Screening of point defects in crystals that contain hafnium for change in volume per atom

Which of 11 point defects in crystals that contain hafnium has a change in volume per atom of 0.45 %, within 0.10 %? The change in volume per atom is calculated for one candidate at a time with optB88-vdW in CP2K 2026.2.

The table lists the distance to the site's neighbours of each candidate as obtained in earlier calculations.

| candidate | crystal structure | defect | mean distance to neighbours (Å) |
|---|---|---|---|
| ZrHf2CN2 | I4mm | 25% Ti | 2.2583 |
| Ba2ZrHfO6 | P4/mmm | Ni-doped, cell of 40 atoms | 1.9992 |
| HfPdSi | Pnma | 25% Sc | 3.0591 |
| Hf2TeSe2S | P3m1 | Sb-doped, cell of 24 atoms | 2.9583 |
| ZrHf2S6 | P-3m1 | I-doped, cell of 36 atoms | 2.9613 |
| HfWTe3S | P3m1 | V-doped, cell of 24 atoms | 2.4996 |
| Hf2TeSeS2 | Pm | Nb-doped, cell of 24 atoms | 2.5666 |
| HfTeS | P3m1 | As-doped, cell of 27 atoms | 2.6179 |
| Hf3TiC4 | Cmmm | 16.7% Nb | 2.2879 |
| HfSnS4 | P2/m | La-doped, +1.5% biaxial strain in the (100) plane, cell of 24 atoms | 2.8381 |
| Zr2Hf3Te5S5 | P3m1 | 25% Sc | 2.5040 |

Earlier results for point defects in crystals that contain hafnium show that those with a larger distance to the site's neighbours mostly have a larger change in volume per atom, which guides the choice of candidates.

For Ni-doped Ba2ZrHfO6, the first candidate, the change in volume per atom comes out as -2.71 %. To raise the result, As-doped HfTeS, with a larger distance to the site's neighbours of 2.6179 Å, is calculated next: 0.37 %. As-doped HfTeS meets the target of 0.45 % with 0.37 %, after two runs.